This section describes a search for the biaxial strain in the (110) plane that brings the density of Ga3SbP2 (I-4m2) to 4.876 g/cm³, within a tolerance of 0.010 g/cm³. All runs used PBEsol in VASP 6.6.1. The setting can take only the values -4.5, -3, -1.5 and 0 %, and no other values were available for the calculations.

The search begins at 0 %, with a result of 4.798 g/cm³. Our value is too low. We know that stretching a crystal usually lowers its density, so the next setting to try is −1.5 %, and it yields 4.881 g/cm³. The result falls within the tolerance, which completes the search after two runs. If one interpolates between the runs, 4.876 g/cm³ is reached exactly at roughly −1.41 %.